**Density of CdSeO3 (Pnma) as a function of biaxial strain in the (010) plane, and where it meets the target**

We want to know at which biaxial strain in the (010) plane the density of CdSeO3 (Pnma) comes to 5.825 g/cm³, give or take 0.008 g/cm³. The calculations were done with PBEsol in GPAW. Keep in mind that we can run it at 0, +0.8, +1.6 and +2.4 %, and at no other setting.

I started at 0 %, which gave 5.923 g/cm³. The value so far is too high. Since stretching a crystal usually lowers its density, the next setting belongs on the side that corrects this, so I tried +1.6 %, which gives 5.850 g/cm³.

The linear estimate from the two latest runs is about +2.15 %. At +2.4 %, the nearest setting available, the result was 5.811 g/cm³. So no available setting works here. The results for the neighbouring settings +1.6 % and +2.4 % bracket 5.825 g/cm³, but both miss the tolerance. +2.4 % is the closer one, giving 5.811 g/cm³. If we join the two results with a straight line, it reaches 5.825 g/cm³ at about +2.11 %.

Here are all the runs described above, in the order I made them.

```
strain (%)  density (g/cm³)
0                     5.923
1.6                   5.850
2.4                   5.811
```